I wanted to find the share of N replaced by C at which Y2Sc2InN5 (I4/mmm) has a lattice parameter a of 3.358 Å, give or take 0.002 Å, and used PBEsol in VASP to get there. Keep in mind that I can only compute at 0, 4, 10 and 20 %.

At 4 % the first calculation gives 3.331 Å.
The value is below the target, and with a single point I can't tell the direction, so I tried 10 % next, which gives 3.342 Å.
Linearly, the last two runs point to about 18.7 %. I used 20 %, the nearest available setting, which comes out at 3.358 Å.
With 3.358 Å at 20 %, the target of 3.358 Å is met after three runs.